# Adjustment of biaxial strain in the (111) plane to reach a set volume per atom for LiH (rock salt)

The aim was to find the biaxial strain in the (111) plane at which the volume per atom of LiH (rock salt) reached 7.644 Å³, within 0.030 Å³. This was determined by calculations with PBEsol in GPAW. Only the settings -3.6, -2.4, -1.2 and 0 % were open to calculation.

The search began at 0 %, where the calculation gave 8.005 Å³. It was known that stretching a crystal usually gives it more volume. As the value was too high, -2.4 % was chosen next, and it gave 7.649 Å³. With this value inside the tolerance, the search was complete after two runs.